For AlInO3 (C2/m), the pressure giving a lattice parameter b of 3.166 Å (within 0.001 Å) is determined by SevenNet-l3i5+D3(BJ) calculations in SevenNet 0.13.0. Calculations are available only at 0, 2, 4 and 6 GPa.

At 0 GPa, the first run yields 3.184 Å. Because pressure usually shortens the lattice parameters, a value that is too high points to the next setting, 4 GPa. It gives 3.165 Å. This lies within the tolerance, and the search is complete.